The biaxial strain in the (0001) plane at which SrCaCd4Sb4 (P-3m1) attains a specified density

For SrCaCd4Sb4 (P-3m1), the question is which biaxial strain in the (0001) plane yields a density of 6.135 g/cm³, within 0.007 g/cm³. The answer is sought through PBEsol calculations performed with Quantum ESPRESSO. Calculations are available only at the following settings: -1, -0.5, 0, +0.5 and +1 %.

The run at -1 % returns 6.233 g/cm³. At this stage the result is too high. It is known that stretching a crystal usually lowers its density. The search therefore moves to -0.5 %, where the value is 6.194 g/cm³.

Because the previous step fell short, the search proceeds further, to 0 %. The value obtained is 6.156 g/cm³. The straight line through the previous two results meets the target at about +0.28 %. Taking the nearest available setting, +0.5 %, the value obtained is 6.119 g/cm³. The search ends without a suitable setting. Settings 0 % and +0.5 % are adjacent and bracket the target of 6.135 g/cm³, but both results fall outside the tolerance. Of the two, +0.5 % comes closest, at 6.119 g/cm³. A straight line between them would meet the target near +0.28 %.

For reference, every run from the preceding account is given below in the sequence in which it was made.

```
strain (%)  density (g/cm³)
-1                    6.233
-0.5                  6.194
0                     6.156
0.5                   6.119
```